**Screening crystals that contain nitrogen for a target maximum atomic spin moment**

Among 9 crystals that contain nitrogen, a crystal is sought whose maximum atomic spin moment lies within 0.1 μB of 1.3 μB. The maximum atomic spin moment is obtained candidate by candidate from PBEsol calculations in Quantum ESPRESSO 7.5. The structures used here were relaxed beforehand with PBE.

The table below records the density of states near the Fermi level of the candidates, taken from earlier calculations.

```
candidate  structure  DOS within 0.2 eV of the Fermi level (states/eV per atom)
ZrCrN2        P4/mmm                                                      0.374
HfVN2         P4/mmm                                                      0.738
Zr2HfCrN4        R3m                                                      0.270
NbCrCN           R3m                                                      0.352
Zr2VN3        I4/mmm                                                      0.554
HfTiCrN3        P3m1                                                      0.405
Zr2CrN3       I4/mmm                                                      0.323
CrRuN2          P3m1                                                      0.445
Cu6PdRuN2     P4/mmm                                                      0.504
```

Earlier results for crystals that contain nitrogen show that those with a higher density of states near the Fermi level mostly have a smaller maximum atomic spin moment, and this guides the choice of candidates.

1. The first candidate is Zr2VN3, whose maximum atomic spin moment comes out as 1.0 μB.
2. Because the result is too low, a candidate with a lower density of states near the Fermi level followed, namely CrRuN2 with 0.445 states/eV per atom. The calculated value is 1.5 μB.
3. Joining the last two results by a straight line gives a density of states near the Fermi level of about 0.489 states/eV per atom for the target. Among those left, Cu6PdRuN2 (0.504 states/eV per atom) is nearest, and its result was 1.3 μB.

As this agrees with the target of 1.3 μB, the crystal in question is the one sought, found after three runs.